**Finding a crystal with a wanted maximum zone-centre phonon frequency without LO shift among crystals that contain zinc**

This search goes through 10 crystals that contain zinc to find one with a maximum zone-centre phonon frequency without LO shift of 294.8 cm⁻¹, within 20.0 cm⁻¹. The maximum zone-centre phonon frequency without LO shift is calculated with CHGNet 0.3.0 in the chgnet package, one candidate at a time.

The table below collects the volume per atom for all candidates, known from earlier calculations.

| candidate | structure | volume per atom (Å³) |
|---|---|---|
| ZnCdW2O8 | P2 | 12.445 |
| MgZnTe2O8 | P2 | 11.521 |
| LaZn | CsCl type | 26.518 |
| ZnCd3Se4 | Pm | 28.208 |
| MgZn2O3 | P3m1 | 12.370 |
| ZnSeO4 | P2/c | 10.590 |
| Zn2SeS | P-4m2 | 21.793 |
| ZnSnPF | P4/mmm | 19.127 |
| ZnTeO4 | P2/c | 11.626 |
| ZnGeAs2 | I-42d | 23.773 |

Among crystals that contain zinc, those with a larger volume per atom have mostly shown a lower maximum zone-centre phonon frequency without LO shift in earlier results. That rule guides the choice here.

Starting with ZnCd3Se4, the calculation yields 164.5 cm⁻¹. Because the result is too low, we choose LaZn, whose volume per atom of 26.518 Å³ is smaller. Its result is 99.7 cm⁻¹. Here LaZn breaks the rule of thumb, since its result lies further from the target. This shows that volume per atom is not everything, so we keep searching. Because the result is too low, we choose Zn2SeS, whose volume per atom of 21.793 Å³ is smaller. Its result is 249.9 cm⁻¹. A straight line through the last two results puts the target at a volume per atom of about 20.381 Å³. Among the crystals left, ZnSnPF comes nearest (19.127 Å³), and it gives 303.4 cm⁻¹. This is the crystal we were looking for, so the search is finished.